Finding the biaxial strain in the (0001) plane at which WS2 (P6_3/mmc) reaches a target volume per atom

Question: at which biaxial strain in the (0001) plane does the volume per atom of WS2 (P6_3/mmc) reach 17.76 Å³, within 0.03 Å³? Calculations with rev-vdW-DF2 in Quantum ESPRESSO answer it. Runs are possible only at -0.75, 0, +0.75 and +1.5 %.

Starting at 0 %, the calculation returns 17.99 Å³.

With the value too high, the search turns to -0.75 %, because stretching a crystal usually gives it more volume. The run gives 17.78 Å³.

The value falls within the tolerance. No further run is needed.